Which strain along [001] under uniaxial stress gives AlGaInAs3 (Pmm2) the minimum direct gap we want

What strain along [001] under uniaxial stress puts the minimum direct gap of AlGaInAs3 (Pmm2) at 0.95 eV? Within 0.01 eV is good enough. We try settings one by one with r2SCAN+D3(BJ) in VASP. One thing to know: the crystal structures came from an earlier relaxation with PBEsol. The choices are -0.75, 0, +0.75 and +1.5 %. Those are the only settings we can run.

First run: 0 %. Result: 0.98 eV. We're above the target. Which way to move? One run can't say. So we try −0.75 %, and get 1.01 eV.

A linear estimate from the last two runs says about +0.75 %. Closest available is +0.75 %. It gives 0.95 eV. That is close enough to 0.95 eV. The search is done after three runs.